## Locating a crystal with a chosen transverse speed of sound among crystals of three elements

Among 11 crystals of three elements, we look for one with a transverse speed of sound of 3.0 km/s, within 0.1 km/s, calculating the transverse speed of sound with GFN1-xTB in tblite for one candidate at a time. For reference, the table below lists the mean nearest-neighbour distance of each candidate, taken from earlier calculations.

```
candidate  structure  mean nearest-neighbour distance (Å)
GaInAs2        P-4m2                                 2.52
B3AsN2            Cm                                 1.56
ScGa5N6           R3                                 1.98
B5P4N             Cm                                 1.83
Ag4BrCl3       P-43m                                 2.64
MgGa2O4          R3m                                 1.95
Al2GaAs3        P3m1                                 2.43
Cu3BrCl2        Immm                                 2.54
LiW6Se8          R-3                                 2.54
Si2Ge2Sn          Cm                                 2.46
Ga7As2P5         R3m                                 2.45
```

We are guided by earlier results for crystals of three elements, in which a larger mean nearest-neighbour distance mostly came with a lower transverse speed of sound.

The search starts with LiW6Se8, which gives 1.6 km/s.

The value lies below the target, so we move to Al2GaAs3, whose smaller mean nearest-neighbour distance of 2.43 Å should help. It gives 2.6 km/s.

To bring the result up, we pick a crystal with a smaller mean nearest-neighbour distance, namely ScGa5N6 (1.98 Å), and obtain 2.8 km/s.

Being below the target, this calls for a candidate with a smaller mean nearest-neighbour distance. MgGa2O4, at 1.95 Å, gives 3.0 km/s.

This meets the target of 3.0 km/s within the tolerance, so the search ends with this crystal.